To find the pressure at which the lattice thermal conductivity at 300 K of SiO2 (P3_221) comes to 13.9 W/(m K) (within 0.4 W/(m K)), I ran PBEsol calculations in VASP. Settings other than 0, 4, 8 and 12 GPa could not be run, so only those values are covered.

A first run at 0 GPa yields 5.2 W/(m K). With the first run at the end of the range already too low, the search could only move one way. Running 4 GPa gave 10.0 W/(m K). From a linear estimate through the last two runs, the target should be near 7.2 GPa. The closest available setting, 8 GPa, gives 12.4 W/(m K). Based on a straight line through the previous two runs, about 10.5 GPa should do it. Running at 12 GPa, the nearest option, gives 13.7 W/(m K). That matches 13.9 W/(m K) within tolerance, so the search is done.